Among 9 films with (110) faces, which one comes to an electron affinity of 5.60 eV, within 0.10 eV? To find out, PBEsol calculations are run in Quantum ESPRESSO 7.5, one crystal at a time.

The table below collects the band gap for every candidate, as found in earlier calculations.

```
candidate          crystal structure                     film  band gap (eV)
LaTaN2O(110)                    Fmmm                    5.6 Å           2.00
SiGe7(110)                      C2/m         13.0 Å, H-capped           0.49
Sc2GaN3(110)                  I4/mmm                    6.6 Å           1.26
GaB2As3(110)                  Cmc2_1                   16.1 Å           0.72
TiSnS4(110)                     Imma                   12.5 Å           0.44
Si(110)                      diamond          5.8 Å, H-capped           1.39
InN(110)                           –  11 Å, In at the surface           0.44
Cs2Ga2Br3Cl3(110)               Fmm2                    7.5 Å           2.57
NaLaS2(110)                 I4_1/amd                    6.1 Å           1.92
```

To choose among the candidates, we use what earlier results show for films with (110) faces: a larger band gap mostly comes with a smaller electron affinity.

We start with Cs2Ga2Br3Cl3(110). Its electron affinity comes out as 3.12 eV. The result is too low. We move to a crystal with a smaller band gap, SiGe7(110) (0.49 eV), which gives 3.92 eV. Since the value lies below the target, we take TiSnS4(110), whose band gap is smaller at 0.44 eV. Its result is 5.58 eV. The result is within the tolerance. This is the crystal we were searching for.